Finding the biaxial strain in the (001) plane that gives Ta3N5 (Cmcm) a target density

Here we search for the biaxial strain in the (001) plane that brings the density of Ta3N5 (Cmcm) to 9.958 g/cm³ within 0.020 g/cm³, using PET-OMat-S in UPET 0.3.1. Keep in mind that runs are possible only at -1.6, -0.8, 0, +0.8 and +1.6 %.

The first run, at +0.8 %, gives 9.677 g/cm³.

At this point the value is too low. Recall that stretching a crystal usually lowers its density. Following this, we move to -0.8 %, which gives 9.871 g/cm³.

Drawing a straight line through the last two points, we expect the target at about -1.52 %. At -1.6 %, the nearest setting we can use, the result is 9.967 g/cm³.

With this, we are within the tolerance of the target, and no further runs are needed.